The aim was to find the biaxial strain in the (001) plane at which the volume per atom of YMn2O4 (C2/c) reached 13.562 Å³, within 0.020 Å³. This was done with SevenNet-0 calculations in SevenNet. The calculations were restricted to the settings -1, 0, +1 and +2 %, and no other values were accessible.

At 0 %, the first run gave 13.446 Å³.

Because stretching a crystal usually gives it more volume, and the value obtained so far was too low, the appropriate next setting was +2 %. It gave 13.642 Å³.

A linear estimate from the last two runs put the target at about +1.2 %, so the next run was made at the nearest available setting, +1 %. It gave 13.550 Å³.

That value was close enough to 13.562 Å³, and no further runs were made. In total the search took three runs.

For reference, the runs were gathered in the following table in chronological order.

```
strain (%),volume per atom (Å³)
0,13.446
2,13.642
1,13.550
```